Using SevenNet 0.13.0 and SevenNet-l3i5, the maximum zone-centre phonon frequency without LO shift of 11 crystals that contain palladium is calculated one candidate at a time until a value of 138.9 cm⁻¹ within 9.0 cm⁻¹ is found. The table below lists the mean nearest-neighbour distance of each candidate, taken from earlier calculations.

\begin{tabular}{lr}
\hline
candidate & mean nearest-neighbour distance (Å) \\
\hline
Ni2Pd (P-6m2) & 2.53 \\
Pd2BC2 (I4/mmm) & 1.70 \\
Pd3IrSi4 (Pm) & 2.43 \\
FeCo2Pd (P2/m) & 2.59 \\
Co2Pd2Si3Ge (Pm) & 2.35 \\
PdPt2 (CdI2 type) & 2.80 \\
Ag2PdSn (Heusler) & 2.88 \\
InPd2Ge (C222) & 2.68 \\
In2Pd (P4/mmm) & 2.85 \\
Ni3PdSi4 (Pmc2\_1) & 2.32 \\
MnFe2Ni5Pd4 (Pmm2) & 2.54 \\
\hline
\end{tabular}

For crystals that contain palladium, earlier results indicate that the maximum zone-centre phonon frequency without LO shift is mostly lower where the mean nearest-neighbour distance is larger. Candidates are chosen accordingly.

The first candidate is PdPt2, with a calculated maximum zone-centre phonon frequency without LO shift of 176.9 cm⁻¹.

With the result too high, In2Pd is calculated next, as its mean nearest-neighbour distance of 2.85 Å is larger. The value obtained is 162.9 cm⁻¹.

As the last value lies above the target, Ag2PdSn, with a larger mean nearest-neighbour distance of 2.88 Å, follows. It yields 133.6 cm⁻¹.

This is the crystal that was looked for. The search is concluded after three runs.